We want the biaxial strain in the (001) plane at which TiAlPt2 (P4/mmm) has a density of 13.189 g/cm³, give or take 0.020 g/cm³. The runs below use PET-MAD-S 1.6 in UPET. Only the following settings are available for the runs: -3, -2, -1 and 0 %.

A first calculation at 0 % comes out at 13.030 g/cm³. The value so far is too low. Since stretching a crystal usually lowers its density, the next setting to try is −1 %, and that gives 13.175 g/cm³. The result is within the tolerance around the target, which ends the search after two runs.